For Fe (bcc), we want a maximum atomic spin moment of 2.33 μB (within 0.01 μB) and ask which share of Fe replaced by Hf gives it. Calculations with PBE in GPAW 26.7.0 were used to find out. The calculations could be done at 0, 3.12, 6.25 and 12.5 % only.

At 0 %, the result is 2.24 μB. The value from the first run, at the extreme setting, was too low. With only one direction left to go, we moved on to 6.25 %. This run gave 2.36 μB. The target lies between the results at 0 % and 6.25 %, so we tried 3.12 %, which lies between them. It gives 2.33 μB. That lies within the tolerance of the target, so no more runs are needed.